Screening crystals of space group I-42d for a chosen Young's modulus

The task is to find which of 12 crystals of space group I-42d has a Young's modulus of 131.69 GPa, within 9.00 GPa. The Young's modulus is calculated for one candidate at a time, with r2SCAN in the unnamed plane-wave code. The table shows the mean nearest-neighbour distance for each candidate. These values were obtained in earlier calculations.

```
candidate  mean nearest-neighbour distance (Å)
GaAgSe2                                  2.480
AgInTe2                                  2.803
MgSiN2                                   1.836
GaAgTe2                                  2.679
SiO2                                     1.612
InAlSb2                                  2.716
CdGeAs2                                  2.496
ZnSiP2                                   2.282
ZnGeP2                                   2.340
CdSiAs2                                  2.436
Ge2SnN4                                  1.878
CO2                                      1.391
```

Among crystals of space group I-42d, a larger mean nearest-neighbour distance mostly goes with a lower Young's modulus. The search uses this to pick candidates. A first calculation for CdGeAs2 yields a Young's modulus of 79.65 GPa. Too low a value calls for a smaller mean nearest-neighbour distance. The next candidate is ZnSiP2, at 2.282 Å. The result is 148.18 GPa. A straight line through the last two results puts the target at a mean nearest-neighbour distance of about 2.333 Å. Among the remaining candidates, ZnGeP2 comes nearest, at 2.340 Å. It gives 136.29 GPa. This value is close enough to the target. No further crystal is checked.